The density of states near the Fermi level of 8 crystals that contain niobium is calculated one candidate at a time, with PBEsol in VASP, until one reaches 0.260 states/eV per atom within 0.020 states/eV per atom.

The mean nearest-neighbour distance of each candidate, known from earlier calculations, is listed below.

\begin{tabular}{lrr}
\hline
candidate & structure & mean nearest-neighbour distance (Å) \\
\hline
Ti3Nb2CN4 & R3m & 2.136 \\
BaNbO3 & cubic perovskite & 2.210 \\
Nb2CN & P3m1 & 2.017 \\
Nb2WCN2 & Pm & 2.074 \\
Zr2NbVSi4 & Pmm2 & 2.631 \\
NbRh & P4/mmm & 2.768 \\
NbS2 & rutile & 2.409 \\
NbGe & rock salt & 2.599 \\
\hline
\end{tabular}

For crystals that contain niobium, earlier results link a larger mean nearest-neighbour distance to a higher density of states near the Fermi level in most cases. The choice follows this rule.

Starting with Zr2NbVSi4 gives a density of states near the Fermi level of 0.650 states/eV per atom. This is too high, so the next candidate has a smaller mean nearest-neighbour distance: BaNbO3, with 2.210 Å. It gives 0.249 states/eV per atom. This is within the tolerance, and the search stops at this crystal after two runs.